Finding the share of Ta replaced by Nb at which TaC (rock salt) reached the volume per atom we wanted

We wanted to find the share of Ta replaced by Nb at which TaC (rock salt) had a volume per atom of 11.092 Å³, give or take 0.010 Å³. For that we ran PBE in CP2K. Only the settings 0, 25, 50, 75 and 100 % are admissible for the calculations.

At 25 %, the starting point, the calculation gave 11.163 Å³.

Since the result was too high and one run said nothing about the direction, the next run went at 0 %. It came out at 11.093 Å³.

This result was close enough to the target of 11.092 Å³, and the search ended after two runs.